Finding the biaxial strain in the (001) plane that gives Si3GeO8 (P2/m) the wanted minimum direct gap

Using GLLB-SC in GPAW 26.7.0, we search for the biaxial strain in the (001) plane that gives Si3GeO8 (P2/m) a minimum direct gap of 5.56 eV, within 0.03 eV. The crystal structures had been relaxed with PBE before these calculations. The settings available for the runs were -1, 0, +1 and +2 %, and no others.

The search begins at 0 %, with a result of 5.95 eV. This is too high, but a single point does not show the direction, so we make a second run at -1 %. The result is 6.18 eV.

The straight line through the last two points meets the target at roughly +1.7 %. At +2 %, the closest available setting, the result is 5.54 eV. The result is within the tolerance, so the search is complete after three runs in total.